A search of crystals of the CsCl type by volume per atom

I used LDA in VASP to find which of 13 crystals of the CsCl type reaches a volume per atom of 14.51 Å³. The tolerance was 0.60 Å³, and each run covered one candidate. Each candidate's mean atomic mass is already available. I list them below.

```
candidate	mean atomic mass (u)
PbO	111.60
SnO	67.35
LaMg	81.61
LaZn	102.14
BiTe	168.29
AlRh	64.95
HfGe	125.56
PbSe	143.09
MgRh	63.61
LuBe	91.99
HfOs	184.36
PbS	119.63
PbTe	167.40
```

Among crystals of the CsCl type, a higher mean atomic mass mostly goes with a larger volume per atom. That is what earlier results show. It guided my choice here.

The first candidate is PbS. Its volume per atom comes out as 22.18 Å³. That is too high. So the next candidate has a lower mean atomic mass: SnO, at 67.35 u. It gives 14.22 Å³. So this is the crystal that meets 14.51 Å³.